# Which of the crystals that contain gallium reaches the wanted band gap?

Among 11 crystals that contain gallium, we look for a band gap of 3.127 eV within 0.100 eV, running r2SCANh calculations in the unnamed code for one candidate at a time. A relaxation with PBEsol provides the crystal structures for these calculations.

The table below lists the mean atomic mass of each candidate, which is already known.

```
candidate    structure  mean atomic mass (u)
GaInO3              R3                 46.51
GaAlAs2           P3m1                 61.64
AlGa3In2Sb6       P3m1                 99.70
Sc2AlGa3As6       P31m                 64.63
Ti3Ga         P6_3/mmc                 53.33
GaInO3            C2/m                 46.51
ScGaIn2N4         R-3m                 50.04
GaInO3             R3c                 46.51
ScAl2Ga3As6       P31m                 63.14
AlGa3In2P6        P3m1                 54.30
LuGaO3              R3                 58.54
```

The choice follows a trend from earlier results for crystals that contain gallium: where the mean atomic mass is higher, the band gap is mostly smaller.

The search begins with Sc2AlGa3As6. Its band gap is 1.762 eV. We are below the target and move to a lower mean atomic mass: ScGaIn2N4, at 50.04 u, yields 2.396 eV. Too low. We therefore turn to GaInO3 (R3), whose mean atomic mass is lower at 46.51 u, and obtain 3.136 eV. After three runs, GaInO3 (R3) gives 3.136 eV and meets the target.